# Adjusting the strain along [110] under uniaxial stress to set the volume per atom of ScGaN2 (P4/mmm)

The question here is at which strain along [110] under uniaxial stress the volume per atom of ScGaN2 (P4/mmm) reaches 10.795 Å³, within 0.006 Å³. We answer it with PBE calculations in VASP 6.6.1. We can run the calculation at -0.8, 0, +0.8 and +1.6 %, and at no other setting.

Our starting point is 0 %, which gives 10.835 Å³. The result so far is too high, and stretching a crystal usually gives it more volume. On that basis the search continues with -0.8 %, which returns 10.797 Å³. The result lies within the tolerance, which completes the search after two runs.